## Finding the share of Na replaced by K at which NaH (rock salt) reaches a target shear modulus

The question is which share of Na replaced by K gives NaH (rock salt) a shear modulus of 11.37 GPa, with a tolerance of 0.20 GPa. PBEsol+D3 calculations in SIESTA settle it. Only the settings 0, 25, 50, 75 and 100 % are available for calculation, and no values in between can be run.

A first run at 75 % yields 12.05 GPa.

That lies above the target. To find the direction, a second run is made at 100 %, and it gives 10.88 GPa.

Between the adjacent settings 75 % and 100 % the result crosses 11.37 GPa, but neither lands within the tolerance, so no available setting fits. The nearest result is 10.88 GPa, from 100 %. A straight line through both results meets the target at roughly 90 %.